### Screening crystals of space group P6_222 for a target formation energy

The question is which of 10 crystals of space group P6_222 has a formation energy of -2.84 eV/atom, within 0.08 eV/atom. I calculate the formation energy with PBEsol in Quantum ESPRESSO, one candidate at a time.

From earlier calculations, the candidates have the following values of mean nearest-neighbour distance.

```
candidate	mean nearest-neighbour distance (Å)
SnO2	1.9378
TaGe2	2.6512
TiSi2	2.5583
VGa2	2.5613
CaSO4	1.6299
CdF2	2.1126
SiO2	1.6127
CaTeO4	1.9205
GeO2	1.7356
CaSeO4	1.7696
```

Among crystals of space group P6_222, a larger mean nearest-neighbour distance mostly goes with a higher formation energy, according to earlier results. That guides which candidate I try. CdF2 goes first, at -1.89 eV/atom. The value is too high. Next is CaSO4, with a smaller mean nearest-neighbour distance of 1.6299 Å, and it gives -2.32 eV/atom. Since the result lies above the target, I pick SiO2, whose mean nearest-neighbour distance is smaller at 1.6127 Å. It gives -2.87 eV/atom. It falls within the tolerance, so this crystal is the one, found after three runs.